I wanted to find the share of Ta replaced by Al at which the lattice parameter c of Ta2O5 (Pmmn) reaches 3.839 Å, within 0.001 Å, using r2SCAN+rVV10 calculations in the unnamed code. Calculations can be carried out at 0, 6.25, 12.5 and 25 % and at no other setting.

At 0 %, the first result was 3.867 Å. Because the first result was too high at the extreme setting, only one side of the range is left to search. I took 6.25 % next and obtained 3.858 Å. A straight line through the last two runs reaches the target at about 19.4 %. The nearest available setting is 25 %, which gave 3.839 Å. The result lies within the tolerance of the target, so no further runs are needed.

The table below lists all runs described above in the order in which I made them.

| share replaced (%) | c (Å) |
|---|---|
| 0 | 3.867 |
| 6.25 | 3.858 |
| 25 | 3.839 |